Calculations with PBE+D3 in CP2K, made one candidate at a time, are used to find which of 15 crystals that contain oxygen reaches a band gap of 2.157 eV, within 0.100 eV. The crystal structures had already been relaxed with PBEsol before these calculations were made. Each candidate comes with a known mean atomic mass, listed here:

| candidate | structure | mean atomic mass (u) |
|---|---|---|
| La4Al3GaO12 | R-3 | 44.9 |
| Ba2Ga2HgO6 | R-3m | 64.6 |
| Mg2ZnO3 | C2/m | 27.0 |
| SiSn3O8 | P2 | 42.7 |
| Zn2Cd2SO3 | P4/mmm | 54.5 |
| Ga2HgPb2O6 | R-3m | 77.3 |
| Ag2GeO3 | Cmc2_1 | 56.1 |
| SiGeO4 | Cmmm | 27.5 |
| Si3SnO8 | P2 | 27.6 |
| CdSO4 | Pmn2_1 | 34.7 |
| Cu2As2O7 | C2/m | 35.4 |
| CdO | rock salt | 64.2 |
| Ca6GeSnO2 | Fm-3m | 46.4 |
| CdO | wurtzite | 64.2 |
| Si2As2O | Cmc2_1 | 44.4 |

Among crystals that contain oxygen, a higher mean atomic mass has usually gone together with a smaller band gap. That pattern steers the search. First up is CdSO4: its band gap comes out at 3.356 eV. Too high, so we turn to a higher mean atomic mass, choosing Ca6GeSnO2 (46.4 u), which gives 0.000 eV. A straight line through the last two points suggests a mean atomic mass near 38.9 u. Of those left, Cu2As2O7 (35.4 u) comes closest, and yields 1.348 eV. That brings the search to a close, empty-handed. Both the rule used to pick candidates and the results in hand indicate that the crystal sought would have a mean atomic mass in the range from 34.7 u to 35.4 u. There is, though, no candidate yet to be tried within that range. Across all three runs, the nearest figure was 1.348 eV, for Cu2As2O7.